## Tuning the Fermi velocity of InBSb2 (P3m1) by pressure

For InBSb2 (P3m1), we need the pressure at which its Fermi velocity comes to 4.93 ×10⁵ m/s within 0.10 ×10⁵ m/s. We find it with PBEsol runs in SIESTA 5.4.2. The available settings are 0, 1.5, 3, 4.5 and 6 GPa, and runs are limited to these.

At 0 GPa, the first result is 4.58 ×10⁵ m/s.

Starting from an extreme setting left just one direction open once the first value proved too low. Next in line is 3 GPa, which yields 5.22 ×10⁵ m/s.

From a straight line through the two latest results, the target should lie near 1.6 GPa. The closest setting, 1.5 GPa, gives 4.91 ×10⁵ m/s.

This lies within the tolerance of the target, so the search ends after three runs.